For NbN (NiAs type) I look for the share of Nb replaced by Ti that brings the density of states near the Fermi level to 0.303 states/eV per atom within 0.008 states/eV per atom. The runs are PBE calculations done in Quantum ESPRESSO 7.5. For this question I am restricted to runs at 0, 5.56, 12.5 and 25 %.

Beginning with 0 %, I get 0.211 states/eV per atom. I began at an extreme setting, and the value came out too low. That leaves the settings on a single side, and of these I take 12.5 % next. The result is 0.280 states/eV per atom. The last step went the right way but not far enough, so I go on to 25 %. It gives 0.321 states/eV per atom. No available setting meets the target. The neighbouring settings 12.5 % and 25 % give results on either side of 0.303 states/eV per atom, and neither is close enough. I report 25 % as the closest, with 0.321 states/eV per atom, and estimate by linear interpolation that the target would be reached at about 19.5 %.

All runs mentioned above appear in the following table in the order of their making.

```
share replaced (%)  DOS within 0.4 eV of the Fermi level (states/eV per atom)
0                                                                       0.211
12.5                                                                    0.280
25                                                                      0.321
```